The task was to find a crystal with a minimum direct gap of 4.820 eV, within 0.100 eV, among 11 crystals that contain aluminium. Calculations used PW91 in VASP, one crystal after another. A prior relaxation with PBEsol supplied the crystal structures.

The mean atomic mass did not need calculating. It was known for all candidates, as follows.

| candidate | structure | mean atomic mass (u) |
|---|---|---|
| AlAgO2 | P6_3/mmc | 41.71 |
| La2LuAlO6 | P4/mmm | 57.58 |
| ScAlN2 | R3m | 24.99 |
| HfAl2PbO6 | R32 | 53.56 |
| YAlAsN | P3m1 | 51.20 |
| Al2S3 | R-3c | 30.03 |
| InAlN2 | I-42d | 42.45 |
| La2YAlO6 | P4/mmm | 48.97 |
| AlGaO3 | R32 | 28.94 |
| ScAlO3 | R3c | 23.99 |
| AlCl2 | Pnna | 32.63 |

Earlier results for crystals that contain aluminium showed a pattern. Those with a higher mean atomic mass mostly had a smaller minimum direct gap. This guided the choice.

A first calculation on La2YAlO6 gave a minimum direct gap of 1.816 eV. This was too low. We picked ScAlO3, with a lower mean atomic mass of 23.99 u. The result was 4.867 eV. This was the one. It met the target of 4.820 eV, and the search ended after two runs.